The task is to find, among 10 crystals of space group P6_3/mmc that contain gold, one whose Young's modulus is 117 GPa, within 4 GPa. Candidates are calculated one after another with PET-OMAD-S in UPET. We start from the mean nearest-neighbour distance of each candidate, known from earlier calculations:

<table>
<tr><th>candidate</th><th>mean nearest-neighbour distance (Å)</th></tr>
<tr><td>BaAuSb</td><td>3.022</td></tr>
<tr><td>RbAuTe</td><td>3.059</td></tr>
<tr><td>MgAlAu2</td><td>2.688</td></tr>
<tr><td>KAuTe</td><td>3.013</td></tr>
<tr><td>SrAuSb</td><td>2.953</td></tr>
<tr><td>BaAuAs</td><td>2.892</td></tr>
<tr><td>YAuO2</td><td>2.068</td></tr>
<tr><td>GaAuO2</td><td>2.017</td></tr>
<tr><td>Au</td><td>2.865</td></tr>
<tr><td>InAuO2</td><td>2.070</td></tr>
</table>

For crystals of space group P6_3/mmc that contain gold, earlier results show that the Young's modulus is mostly lower where the mean nearest-neighbour distance is larger. We let this guide the search.

1. Candidate one: BaAuSb. Result: 69 GPa.
2. That's too low, so next is a crystal with a smaller mean nearest-neighbour distance: MgAlAu2, at 2.688 Å. It gives 115 GPa.

This is the crystal we were looking for, so the search ends here.